The strain along [0001] under uniaxial stress at which the volume per atom of Hf2Ti3N5 (R-3m) comes to 10.13 Å³, within 0.01 Å³, is sought. Calculations were performed with PET-OMAD-S in UPET 0.3.1. No settings other than -1, 0, +1 and +2 % were considered in the calculations.

At +1 %, the first run yields 10.21 Å³. The next run used −1 %, which gave 10.14 Å³. This setting was chosen on the side indicated by physics, since stretching a crystal usually gives it more volume and the preceding value was too high. This value lies within the tolerance, so the search was concluded after two runs.